The question addressed here is which of 10 crystals of space group P4/mmm that contain sulfur has a formation energy of −0.47 eV/atom, within 0.04 eV/atom. The formation energy is calculated with PBE in GPAW 26.7.0 for one candidate at a time. The volume per atom of each candidate, known from earlier calculations, is listed in the following table.

| candidate | volume per atom (Å³) |
|---|---|
| CaSnSO2 | 17.0 |
| BaSiSO2 | 14.8 |
| CdPbS2 | 23.9 |
| BaPbSO2 | 20.5 |
| BaGeSO2 | 16.4 |
| MgCdS2 | 19.4 |
| Hg2TeS | 25.6 |
| LaFeSO2 | 14.5 |
| BaSnSO2 | 18.5 |
| Cd2SeS | 22.1 |

The choice of candidates is guided by earlier results for crystals of space group P4/mmm that contain sulfur, in which the formation energy is mostly higher where the volume per atom is larger.

1. For the first candidate, MgCdS2, the result is −0.96 eV/atom.
2. This falls short of the target, and the search therefore turns to a crystal with a larger volume per atom, namely Cd2SeS (22.1 Å³). Its result is −0.48 eV/atom.

The search therefore ends with this crystal, which matches the target of −0.47 eV/atom after two runs.